# Screening point defects in crystals that contain silicon for a desired substitution energy

This section searches 11 point defects in crystals that contain silicon for one whose substitution energy equals -0.7 eV, allowing a deviation of 0.1 eV. Each candidate is calculated separately in the unnamed code with r2SCAN.

For each candidate, the change in volume per atom has been determined in previous calculations, as summarised in the table below.

```
candidate   crystal structure                      defect  change in volume (%)
Si2Ge3Sn5                 R3m  In-doped, cell of 30 atoms                 -0.42
NbSi2                  P6_422  Zr-doped, cell of 27 atoms                  1.40
Si3GeSn2N8                 Pm  Sb-doped, cell of 28 atoms                  0.09
NiSi2                fluorite  Co-doped, cell of 24 atoms                 -1.23
Ti2Si3Ge                   P2  As-doped, cell of 36 atoms                 -0.07
Ti2SiGe                  Pmmm  Ga-doped, cell of 32 atoms                  0.17
CoSi                    P2_13  Au-doped, cell of 32 atoms                  3.16
RuSi                CsCl type  In-doped, cell of 32 atoms                  1.97
TiSi2                    Fddd  Mg-doped, cell of 36 atoms                  1.15
ZrTiSi2                Pmn2_1  Ga-doped, cell of 32 atoms                  0.58
HfCoNiSi2                C2/m  Al-doped, cell of 30 atoms                  0.78
```

In selecting candidates, use is made of the observation, based on earlier results for point defects in crystals that contain silicon, that a larger change in volume per atom is mostly associated with a higher substitution energy.

As the first candidate, In-doped Si2Ge3Sn5 is calculated, yielding a substitution energy of 0.1 eV. The result is above the target, which points to a crystal with a smaller change in volume per atom. For Co-doped NiSi2, with a change in volume per atom of -1.23 %, the value obtained is -0.7 eV. As this value is within the tolerance of the target, the search is concluded, and this crystal is the one sought.